# Finding the strain along [001] under uniaxial stress that gives GaInN2 (Cm) a target minimum direct gap

For GaInN2 (Cm), I want the strain along [001] under uniaxial stress that puts the minimum direct gap at 0.41 eV, within 0.01 eV. The runs use PBEsol in VASP 6.6.1. Runs were possible only at -3, -1.5, 0, +1.5 and +3 %, so the answer is limited to these settings.

My first run is at 0 % and yields 0.59 eV. The result lies above the target, but the direction is not yet clear from one run, so I try -1.5 %. That gives 0.67 eV. The last two runs, joined by a straight line, point to about +3.4 %. I take +3 % as the nearest setting and obtain 0.40 eV. This falls within the tolerance, so I ended the search.